Among 10 crystals that contain cobalt, a crystal with a net spin moment per atom of 1.566 μB within 0.060 μB is sought. The net spin moment per atom is calculated for one candidate at a time, with PBEsol in VASP 6.6.1.

For each candidate, the density of states near the Fermi level has been obtained in earlier calculations. The values are as follows.

| candidate | structure | DOS within 0.2 eV of the Fermi level (states/eV per atom) |
|---|---|---|
| CoWGe | P-62m | 1.119 |
| Fe3CoNiPt | Pm | 0.836 |
| ScCoH2 | Pmmm | 0.617 |
| CoNiSi | P6_3/mmc | 0.730 |
| FeCo4Ni | P3m1 | 0.930 |
| Al3Co | R-3m | 0.501 |
| SmCoAsF | P4/nmm | 2.439 |
| CoAg | P2/m | 1.109 |
| LaScCoO4 | I4mm | 0.229 |
| Al4CoNiIr2 | P4/mmm | 0.416 |

For crystals that contain cobalt, earlier results indicate that the net spin moment per atom is mostly larger where the density of states near the Fermi level is higher. Candidates are chosen accordingly.

1. Calculation of the first candidate, ScCoH2, yields 0.051 μB.
2. A higher density of states near the Fermi level is sought because the last value is too low. The candidate SmCoAsF (2.439 states/eV per atom) is taken and gives 1.562 μB.

This result is close enough to 1.566 μB, and the crystal is taken as the one sought. In total, two runs were made.